## Screening crystals that contain zinc for a specified band gap

Calculations with GLLB-SC in GPAW 26.7.0 were used to find, among 16 crystals that contain zinc, one whose band gap is 2.956 eV, within 0.200 eV. One candidate was calculated at a time. The calculations were done on structures that had previously been relaxed with PBE+D3(BJ). For each candidate, the mean atomic mass, which was known beforehand, is given in the following table.

```json
[
  {"candidate": "ZnGeBr6", "structure": "R3", "mean atomic mass (u)": 77.2},
  {"candidate": "CaZn2CdBr8", "structure": "P-1", "mean atomic mass (u)": 76.9},
  {"candidate": "ZnCd3Se4", "structure": "I-42m", "mean atomic mass (u)": 89.8},
  {"candidate": "ZnCd2Cl6", "structure": "C2/m", "mean atomic mass (u)": 55.9},
  {"candidate": "MgZnBr4", "structure": "P2/m", "mean atomic mass (u)": 68.2},
  {"candidate": "Zn2BrCl3", "structure": "P3m1", "mean atomic mass (u)": 52.8},
  {"candidate": "CaZnBr4", "structure": "C2/m", "mean atomic mass (u)": 70.8},
  {"candidate": "MgZnI4", "structure": "P2/m", "mean atomic mass (u)": 99.5},
  {"candidate": "ZnPbSeS", "structure": "P3m1", "mean atomic mass (u)": 95.9},
  {"candidate": "ZnCd2Br6", "structure": "P-3m1", "mean atomic mass (u)": 85.5},
  {"candidate": "ZnPbI4", "structure": "P3m1", "mean atomic mass (u)": 130.0},
  {"candidate": "MgZnBr4", "structure": "C2/m", "mean atomic mass (u)": 68.2},
  {"candidate": "Mg2ZnCl6", "structure": "C2/m", "mean atomic mass (u)": 36.3},
  {"candidate": "ZnCd2I6", "structure": "P-3m1", "mean atomic mass (u)": 116.8},
  {"candidate": "ZnPTe3", "structure": "C2/m", "mean atomic mass (u)": 95.8},
  {"candidate": "MgZnS10", "structure": "C2/m", "mean atomic mass (u)": 34.2}
]
```

Among crystals that contain zinc, earlier results indicate that the band gap is mostly smaller where the mean atomic mass is higher. This served as a guide in the search. The first candidate taken was MgZnBr4 (P2/m), and its band gap came out as 5.284 eV. To bring the result down, MgZnI4 was taken next, as its mean atomic mass of 99.5 u is higher. It gave 3.034 eV. This crystal is therefore the one that was looked for, and the search was ended there.